# Which of the crystals that contain indium meets the longitudinal speed of sound requirement

Among 9 crystals that contain indium, we look for one whose longitudinal speed of sound equals 6.27 km/s within 0.20 km/s. The unnamed code calculates the longitudinal speed of sound at the r2SCAN level for one candidate at a time.

The following table gives the mean nearest-neighbour distance of the candidates, taken from earlier calculations.

```
candidate   structure  mean nearest-neighbour distance (Å)
AlGaInP3           Cm                               2.3916
Sc2AlInO6          R3                               1.9792
In3Pb            Cmmm                               3.2908
ScIn2Cu3O6       C2/m                               1.9103
In2Cu2Se3S         C2                               2.3952
In2Ru          P4/mmm                               2.7393
GaIn3As2P2       Amm2                               2.5041
Sc2InN3          Immm                               2.2379
Ga3InSbP3         R3m                               2.4460
```

Among crystals that contain indium, those with a larger mean nearest-neighbour distance mostly have a lower longitudinal speed of sound, according to earlier results. We use this to choose the next candidate. The first calculation, for Sc2AlInO6, returns a longitudinal speed of sound of 8.00 km/s. Above target. Next comes AlGaInP3, with a larger mean nearest-neighbour distance (2.3916 Å), and the result is 6.13 km/s. This crystal meets the target of 6.27 km/s, so the search ends after two runs.